**Screening crystals of space group F-43m for a target elastic constant C44**

Among 10 crystals of space group F-43m, one was sought whose elastic constant C44 came to 32.50 GPa, to within 0.90 GPa. The candidates were calculated one by one with PET-OMAD-S, using UPET 0.3.1.

Earlier calculations had already given the volume per atom for every candidate. These values are collected below.

```
candidate,volume per atom (Å³)
TaAlAgRu,15.412
Li2InPd,15.722
Li2InCd,18.403
Li2AgGe,14.744
LiGaInPt,15.763
TiV4Mo,13.994
Li2AlRh,13.050
MgAl4CdS8,18.962
MgIn4CdS8,22.540
Hf5GeN8,12.495
```

For crystals of space group F-43m, earlier work had found that the elastic constant C44 tended to be lower when the volume per atom was larger. This served as a guide in choosing candidates.

The first candidate was MgAl4CdS8, whose elastic constant C44 came out at 48.96 GPa.

The result exceeded the target, and a candidate with a larger volume per atom was chosen, MgIn4CdS8 at 22.540 Å³. This gave 32.61 GPa.

It was thus the crystal that had been looked for, with a result matching the target of 32.50 GPa.